The question was at which pressure the lattice parameter b of Ti2In3Au3 (Amm2) reaches 6.0378 Å, within 0.0060 Å. I answered it with PBEsol calculations in VASP. Only 0, 1.5, 3, 4.5 and 6 GPa are available as settings for these runs.

Starting at 0 GPa, the calculation gave 6.1115 Å. With the current value too high, and given that pressure usually shortens the lattice parameters, the sensible next step was 1.5 GPa. It produced 6.0792 Å. Going by a straight line through the last two points, about 3.4 GPa should hit the target. The nearest setting, 3 GPa, gave 6.0499 Å. That went the right way but not far enough, so I went further, to 4.5 GPa. It gave 6.0219 Å. Neither of the adjacent settings 3 GPa and 4.5 GPa gets within the tolerance, although 6.0378 Å lies between what they give. The best of them is 3 GPa, with 6.0499 Å. By linear interpolation the target would be reached at about 3.6 GPa, which is not one of the available settings.